# Selecting among films that contain gallium by electron affinity

Among 13 films that contain gallium, one with an electron affinity of 3.80 eV, within 0.06 eV, is sought. Calculations use LDA in VASP, one candidate per run. Crystal structures were relaxed beforehand with PBEsol.

Earlier calculations give the band gap for each candidate:

| candidate | crystal structure | film | band gap (eV) |
|---|---|---|---|
| LiGaS2(010) | Pna2_1 | 11.8 Å | 2.78 |
| AlGaIn2P4(010) | Cm | 10.0 Å | 1.34 |
| Ga5In3Bi2N10(11-20) | – | 8 Å, Bi at the surface | 1.43 |
| Ga3AsP2(100) | I-4m2 | 5.8 Å | 0.15 |
| ScGaHgO4(11-20) | R3m | 6.7 Å | 1.64 |
| GaAlN2(11-20) | P3m1 | 6.3 Å | 2.23 |
| GaInTe5(100) | I-4 | 7.9 Å | 1.12 |
| Sc2Al3GaN6(10-10) | – | 9 Å, Sc at the surface | 2.09 |
| GaInAsN(11-20) | P3m1 | 7.5 Å | 0.54 |
| AlGaSbAs(11-20) | P3m1 | 4.2 Å | 1.54 |
| GaN(10-10) | wurtzite | 11.0 Å | 1.63 |
| AlGaInAs3(11-20) | P3m1 | 4.1 Å | 1.59 |
| Ga2SbAs(11-20) | R3m | 8.3 Å | 0.68 |

Earlier results for films that contain gallium show that those with a larger band gap mostly have a smaller electron affinity. This guides the choice of the next candidate. The first candidate is AlGaInAs3(11-20), with an electron affinity of 3.92 eV. ScGaHgO4(11-20) follows, chosen for its larger band gap of 1.64 eV. Result: 5.00 eV. ScGaHgO4(11-20) does not follow the rule of thumb. Its result moved away from the target, so band gap alone does not decide. LiGaS2(010) follows, chosen for its larger band gap of 2.78 eV. Result: 3.78 eV. The result lies within the tolerance, so the search stops at this crystal.